# A search over films that contain phosphorus for a chosen ionisation energy

Here the question is which crystal among 8 films that contain phosphorus reaches an ionisation energy of 5.2 eV, within 0.1 eV. We calculate the ionisation energy candidate by candidate with r2SCAN in VASP. For every candidate the mean nearest-neighbour distance is known from earlier calculations, and the table below summarises these values.

```
candidate,crystal structure,film,mean nearest-neighbour distance (Å)
GaInSbP(11-20),P3m1,8.4 Å,2.49
GaInP2(11-20),R3m,4.0 Å,2.34
Al2GaAsP2(010),Imm2,3.9 Å,2.30
Al2In3As3P2(11-20),R3m,4.1 Å,2.42
AlIn2P3(010),Cc,3.5 Å,2.39
Al4As3P(010),Cm,9.9 Å,2.39
In3SbP2(010),Imm2,6.4 Å,2.59
AlInSbP(11-20),P3m1,4.2 Å,2.43
```

Earlier results for films that contain phosphorus show that those with a larger mean nearest-neighbour distance mostly have a lower ionisation energy, and we use this to guide the choice of candidates.

1. As a first candidate we take Al2In3As3P2(11-20), which gives 5.7 eV.
2. Since we are above the target, the next candidate should have a larger mean nearest-neighbour distance. We choose In3SbP2(010), whose mean nearest-neighbour distance is 2.59 Å, and get 4.7 eV.
3. A straight line through the last two results puts the target at a mean nearest-neighbour distance of about 2.50 Å. Nearest remaining: GaInSbP(11-20) (2.49 Å), which gives 5.0 eV.
4. A straight line through the last two results puts the target at a mean nearest-neighbour distance of about 2.42 Å. Of the candidates left, AlInSbP(11-20) is closest, at 2.43 Å. It gives 5.6 eV.

After four runs, the search ends without a match. Judging by the results so far and the rule that guided the search, the crystal we want should have a mean nearest-neighbour distance between 2.43 Å and 2.49 Å, yet none of the untried candidates falls in that range. The closest result was that of GaInSbP(11-20), at 5.0 eV.